## Finding a crystal with a given effective hole mass among crystals that contain indium

Among 8 crystals that contain indium, we looked for an effective hole mass of 1.91 mₑ, within 0.01 mₑ. The effective hole mass was computed with PBEsol+D3(BJ) in GPAW for one candidate at a time. Structural relaxation had been done with r2SCAN before these calculations. Earlier calculations give the minimum direct gap of every candidate. These values are listed below.

```
candidate   structure  minimum direct gap (eV)
InAlSb2          P3m1                      0.3
AlInCu2Te4        I-4                      0.5
Li2AlInTe4        I-4                      1.8
ZnIn2SnO6          R3                      1.3
AlGa2In3P6         Cm                      0.9
Al2In6AsP7       P3m1                      0.9
LiInTe2          P3m1                      1.0
AlInAg2Te4        I-4                      0.5
```

For crystals that contain indium, earlier results show that the effective hole mass is mostly larger where the minimum direct gap is larger. The search made use of this. The first calculation, for AlGa2In3P6, gives 0.19 mₑ. The value is too low. The next candidate, ZnIn2SnO6, has a larger minimum direct gap of 1.3 eV and gives 1.91 mₑ. This crystal meets the target of 1.91 mₑ, and the search ends.